Which share of Sb replaced by As puts the density of AlB4Sb5 (Imm2) at 5.3 g/cm³, within 0.1 g/cm³? Calculations with PET-OMAD-S in UPET settle it. Runs are only available at 0, 40, 60, 80 and 100 %.

I started at 0 % and got 5.7 g/cm³.

The value from the first run, at the edge of the available settings, is too high. That leaves one direction only, and 60 % gives 5.3 g/cm³. 5.3 g/cm³ at 60 % is close enough to 5.3 g/cm³. That took two runs.